Among 13 crystals that contain scandium, I am looking for one with a band gap of 3.366 eV, within 0.100 eV. I calculate the band gap one candidate at a time with PBE in SIESTA 5.4.2. Earlier calculations already provide the volume per atom of each candidate. I list these values here.

```
candidate,structure,volume per atom (Å³)
Sc2AlInO6,Cm,12.83
ScAl2GaO6,Cm,11.00
ScGa2In3N6,Cm,14.58
Ca2ScNbO6,P4/mmm,13.11
LuScO3,I4/mcm,13.53
Y2ScInN4,I-4m2,13.70
LuScO3,P3m1,12.22
MgScAg2,Heusler,19.33
ScAlGaN3,Imm2,10.07
ScRu3C,Pm-3m,13.60
KScZr2O6,P4/mmm,13.77
ScTaPb2O6,Pmm2,14.03
ScHf3N,Cmcm,18.63
```

Earlier results for crystals that contain scandium indicate that the band gap tends to be smaller when the volume per atom is larger, so I chose candidates with this in mind.

Starting with ScHf3N, I get 0.000 eV for the band gap. Since the result is too low, I moved to ScAl2GaO6, whose volume per atom is smaller at 11.00 Å³. The result is 3.429 eV. This crystal meets the target of 3.366 eV, and I stopped the search here.